The question was which of 16 crystals of two elements had a band gap of 1.15 eV, within 0.20 eV. I calculated the band gap for one candidate at a time with DD-RSH-CAM in VASP 6.6.1. The crystal structures had been relaxed with r2SCAN before these calculations.

For every candidate the mean atomic mass was already available, as listed below.

```
candidate    structure  mean atomic mass (u)
In2O3              R3m                 55.53
CdF2          fluorite                 50.14
AlAs          wurtzite                 50.95
GaP        zinc blende                 50.35
BeO        zinc blende                 12.51
HfO2            Pca2_1                 70.16
SiC        zinc blende                 20.05
TiO2              Pbcn                 26.62
GaN           wurtzite                 41.87
SiSe2            I-42d                 62.01
PbTe         rock salt                167.40
ZnTe       zinc blende                 96.49
SrO          rock salt                 51.81
CaO          rock salt                 28.04
GeSe2            I-42d                 76.86
ZnTe          wurtzite                 96.49
```

I relied on a trend seen in earlier results for crystals of two elements: a higher mean atomic mass mostly came with a smaller band gap.

The search began with SiSe2, for which I got 3.72 eV. Too high, so I moved to a higher mean atomic mass and tried ZnTe (zinc blende), whose mean atomic mass is 96.49 u. The result was 2.41 eV. The result was above the target, so the next candidate needed a higher mean atomic mass. I chose PbTe (167.40 u), which gave 1.04 eV. The result was within the tolerance, so the search among the crystals ended here after three runs.